## Determination of the pressure that yields a target density in ScTaO4 (P-4m2)

This study seeks the pressure that brings the density of ScTaO4 (P-4m2) to 7.57 g/cm³, within 0.01 g/cm³, by means of PBE calculations with CP2K. Calculations could be carried out only at 0, 1.5, 3 and 4.5 GPa.

The first run, at 0 GPa, gives 7.50 g/cm³. The current value is too low. As pressure raises the density, the appropriate next setting is 1.5 GPa, for which the calculation returned 7.57 g/cm³. With this result inside the tolerance, the search is complete after two runs in total.